### Identification of a crystal with a specified effective hole mass among crystals that contain gallium

Among 10 crystals that contain gallium, a crystal is sought whose effective hole mass is 2.0 mₑ, to within 0.1 mₑ. For this purpose the effective hole mass is calculated candidate by candidate with PBE using SIESTA 5.4.2. The band gap of each candidate is known from earlier calculations and is listed in the table below.

| candidate | band gap (eV) |
|---|---|
| LuGaO3 (C2/m) | 3.063 |
| YAlGa2O6 (R3) | 3.313 |
| AlGa3In4O12 (R3) | 1.667 |
| Sc2GaH9 (P-3m1) | 1.970 |
| Al3Ga3As5P (P3m1) | 0.957 |
| ScAlGaN3 (P3m1) | 1.373 |
| YGaBN3 (P3m1) | 1.315 |
| Al2GaIn5P8 (Fmm2) | 1.142 |
| Al5Ga2InAs6P2 (Pm) | 1.154 |
| Y2Sc3Ga2N7 (Imm2) | 0.762 |

The selection makes use of the observation, from earlier results for crystals that contain gallium, that a larger band gap is mostly accompanied by a larger effective hole mass. A value of 0.2 mₑ results for Al2GaIn5P8, the first candidate. This result is too low, so a crystal with a larger band gap is taken next: LuGaO3, with a band gap of 3.063 eV. It gives 1.3 mₑ. Since the value falls short of the target, a candidate with a larger band gap is chosen, namely YAlGa2O6 (3.313 eV). The calculation yields 2.0 mₑ. The target of 2.0 mₑ is met within the tolerance, and the search among the crystals ends here.